Consider AlN (wurtzite). Calculations with PBE in Quantum ESPRESSO are used to find the strain along [11-20] under uniaxial stress at which its band gap equals 3.992 eV, to within 0.009 eV. Before these calculations, the structures were relaxed with PBEsol, a different method. In this exercise the calculations can be carried out only at the settings 0, +0.8, +1.6 and +2.4 %, so the answer must be chosen from among these values.

At 0 %, the starting point, the result is 4.165 eV.

The value from the first run, made at an extreme setting, is too high. Because no setting lies further out on that side, the search must turn toward the others, and the next run, with +1.6 %, gives 4.050 eV.

From a linear estimate through the last two runs, the target should lie near +2.41 %. The closest setting on offer is +2.4 %, which gives 3.991 eV.

That is close enough to 3.992 eV to meet the tolerance, and the search is therefore finished.

The runs discussed so far are gathered here, listed in the order in which they were performed.

```json
[
  {"strain (%)": 0, "band gap (eV)": 4.165},
  {"strain (%)": 1.6, "band gap (eV)": 4.050},
  {"strain (%)": 2.4, "band gap (eV)": 3.991}
]
```